# Search among crystals that contain zinc for a target effective electron mass

The question was which of 15 crystals that contain zinc has an effective electron mass of 0.115 mₑ, within 0.009 mₑ. We calculated the effective electron mass for one candidate at a time with r2SCAN in VASP. Earlier calculations had given the band gap for every candidate, as shown in the following table.

| candidate | structure | band gap (eV) |
|---|---|---|
| ZnIn2S4 | I-4 | 2.10 |
| MgZn3O4 | Pmm2 | 1.71 |
| ZnAl3GaCdO8 | R3m | 3.51 |
| ZnGa2SnN4 | Pm | 0.61 |
| Zn3HgS4 | P6_3mc | 1.75 |
| Zn3SeS2 | Imm2 | 2.32 |
| ZnSiAsP | I2_12_12_1 | 1.41 |
| ZnCd5SeS5 | P31m | 1.57 |
| ZnGaIn3CdO8 | R3m | 1.77 |
| MgZnO2 | P-4m2 | 2.51 |
| Zn3TeS2 | Cmc2_1 | 2.39 |
| Zn4CdSe3S2 | R3m | 1.79 |
| ZnCd2Se3 | I-4m2 | 1.18 |
| Zn4Hg2SeS5 | P3m1 | 0.37 |
| Zn2CdHg2S5 | Imm2 | 0.99 |

Among crystals that contain zinc, a larger band gap had mostly gone with a larger effective electron mass in earlier results, and we chose candidates accordingly.

1. The first candidate was Zn4Hg2SeS5, and its effective electron mass came out as 0.101 mₑ.
2. This was too low, so a crystal with a larger band gap came next: Zn2CdHg2S5, whose band gap is 0.99 eV. It gave 0.122 mₑ.

This crystal met 0.115 mₑ, which ended the search after two runs.